We look for the biaxial strain in the (0001) plane that brings the volume per atom of GaAlN2 (P3m1) to 11.045 Å³ (tolerance 0.030 Å³), calculating with PET-OMat-S in UPET. The choice is limited to -1.6, -0.8, 0, +0.8 and +1.6 %. Settings in between can't be run.

A first run at 0 % comes out at 11.185 Å³.

The value so far is too high. Since stretching a crystal usually gives it more volume, the next setting to try is -0.8 %. It gives 11.049 Å³.

Good enough. The search is finished.